We look for the biaxial strain in the (001) plane at which NbSi2 (I4/mmm) has a volume per atom of 14.98 Å³, within 0.02 Å³, using PBE calculations in SIESTA 5.4.2. Calculations are available only at the following settings: -0.5, 0, +0.5 and +1 %.

We start at 0 % and obtain 14.87 Å³.

The value so far is too low. Since stretching a crystal usually gives it more volume, the next run moves to +0.5 %, which gives 14.97 Å³.

Here the result meets the tolerance, and the search ends.